# Finding the share of B replaced by Sn at which BP (wurtzite) reaches a target distance to the site's neighbours

Calculations with GFN1-xTB in tblite are used to determine the share of B replaced by Sn at which the distance to the site's neighbours of BP (wurtzite) equals 1.981 Å, within a tolerance of 0.020 Å. Only the settings 0, 2.78, 4.17 and 6.25 % can be used in the calculations.

A first calculation is made at 6.25 %. The result is 2.474 Å.

An initial value above the target, obtained at the limit of the range, left settings on only one side to try. Next was 2.78 %: 2.434 Å.

The value moved toward the target without reaching it. Continuing in the same direction, 0 % gives 1.982 Å.

Since this is within the tolerance, the search is complete.

The runs described in this section are listed below in chronological order.

\begin{tabular}{lr}
\hline
share replaced (\%) & mean distance to neighbours (Å) \\
\hline
6.25 & 2.474 \\
2.78 & 2.434 \\
0 & 1.982 \\
\hline
\end{tabular}